Locating a prescribed mean nearest-neighbour distance within crystals of space group P4mm

There are 13 crystals of space group P4mm to choose from. We look for one with a mean nearest-neighbour distance of 2.89 Å, within 0.03 Å, calculating one candidate at a time with PBEsol in Quantum ESPRESSO.

The candidates and their known mean atomic masses appear in the table.

```
candidate	mean atomic mass (u)
AlNiCuAg	64.27
Ni3PdPt4	132.85
SrTi2SnO6	39.81
Li2PbBiSb	110.36
Fe3Ni3Pt2	91.72
ScNbFeRu	73.69
Cs2Ca2AsP	75.31
BaSrPb2O6	73.53
CaZr3Pb2O9	58.14
Al3NiIrRu	72.15
SrHfO3	62.82
YCd2PC	71.34
CsKHCl	52.12
```

Earlier work on crystals of space group P4mm shows a common tendency. Those with the higher mean atomic mass mostly also have the larger mean nearest-neighbour distance. The next candidate is chosen with this in mind.

1. A first calculation for ScNbFeRu gives a mean nearest-neighbour distance of 2.65 Å.
2. This is too low, so a crystal with a higher mean atomic mass comes next. It is Fe3Ni3Pt2, with a mean atomic mass of 91.72 u, and it gives 2.54 Å.
3. Against the rule of thumb, Fe3Ni3Pt2 lies further from the target than before. The mean atomic mass is therefore not the only influence. The search goes on. The next candidate, Li2PbBiSb, has a higher mean atomic mass of 110.36 u, since the last result was too low. It gives 2.91 Å.

With this result the target is met within the tolerance. This crystal is the answer, and the search took three runs.